Determining the biaxial strain in its plane needed for a given electron affinity of GaSe (single layer)

Here the aim is to adjust the biaxial strain in its plane until the electron affinity of GaSe (single layer) comes within 0.04 eV of 4.27 eV. Each run is a calculation with LDA in SIESTA. It should be kept in mind that runs are possible at 0, +1, +2 and +4 % and at no other settings.

To begin with, we try +1 %, and the result is 4.07 eV. This is too low. Since a single run does not tell us in which direction to go, we make a second run at 0 %, which gives 3.87 eV. A straight line through the last two results reaches the target at about +2.0 %. The nearest available setting is +2 %, which gives 4.27 eV. With this result the target is met within the tolerance. In total the search required three runs.